## A target mean nearest-neighbour distance for InAs (wurtzite): search over the biaxial strain in the (0001) plane

For InAs (wurtzite), a mean nearest-neighbour distance of 2.6849 Å is wanted, within 0.0030 Å. The biaxial strain in the (0001) plane that gives it is found from PBE calculations in CP2K. Only the settings -4.5, -3, -1.5 and 0 % are available for runs.

The first run is made at -1.5 %. It gives 2.6600 Å.

The present value is too low. The side to search is set by a known relation: stretching a crystal usually moves its atoms apart. Accordingly 0 % is used. It yields 2.6843 Å.

The tolerance is met, so no further runs are needed.